# Locating a crystal with a given effective electron mass among crystals that contain cadmium

Which of 16 crystals that contain cadmium has an effective electron mass of 0.138 mₑ, to within 0.010 mₑ? The effective electron mass is calculated for one candidate at a time, with PBE in the unnamed code.

The following table gives the minimum direct gap for each candidate, as found in earlier calculations.

```
candidate     structure  minimum direct gap (eV)
Zn2CdTe3           P3m1                      0.7
Cs2Cd2I3Cl3       P-4m2                      0.8
Ca2ZnCdO4            Cm                      1.6
ScAl2InCd2O8         Pm                      1.7
BeCd2Se2S         I-4m2                      1.2
ZnCdTe2           P-4m2                      0.7
Mg3Zn4CdO8           Pm                      1.2
MgCd4Te4S            Cm                      0.8
ZnCd3Se4          P-43m                      0.6
MgCd2WO6           I4/m                      1.8
Li2CdSiS4           I-4                      3.3
Cd2Pb3Te3Se2         Cm                      1.3
Zn2Cd2SeS3         P3m1                      0.6
Ba2Cd2BiAsF2       P4mm                      0.5
CdPb2Cl6         I4/mmm                      2.4
Mg2ZnCdO4          Amm2                      1.6
```

Previous work on crystals that contain cadmium shows that a larger minimum direct gap mostly comes with a larger effective electron mass, which gives us a sensible order in which to try the candidates. First, CdPb2Cl6 is calculated, giving an effective electron mass of 0.357 mₑ. The result is above the target, so we move to a crystal with a smaller minimum direct gap. We choose BeCd2Se2S (1.2 eV), which gives 0.136 mₑ. This is the crystal we were looking for, so the search stops here.